To find the share of N replaced by P at which GaN (wurtzite) has a density of 4.692 g/cm³ (within 0.100 g/cm³), I did a series of r2SCAN runs with the unnamed code. I should mention that I'm limited to 0, 16.7, 66.7, 83.3 and 100 %, and runs at any other setting aren't possible.

To begin with I did a run at 83.3 % and got 4.398 g/cm³. Too low, then, though from one point there's no telling which way to go. I therefore did a second run at 66.7 %, which came out at 4.702 g/cm³. That falls within the tolerance, so no further runs were needed. Interpolating between the runs, exactly 4.692 g/cm³ would be reached at about 67.2 %.